HSE06+D3(BJ)-ATM calculations in the unnamed plane-wave code are used to find the biaxial strain in the (0001) plane at which the band gap of GaCuO2 (P6_3/mmc) equals 2.10 eV to within 0.01 eV. The atomic positions and cell shapes had already been relaxed with PBE, not with the method used for these calculations. Runs are available at -1, 0, +1 and +2 % and at no other settings.

The search opens with a run at +2 %, which gives 2.03 eV.

With the starting setting at the edge of what is available and its result below the target, the search can only proceed in one direction. It moves to +1 %, where the calculation returns 2.10 eV.

This is within the tolerance, so the search is complete.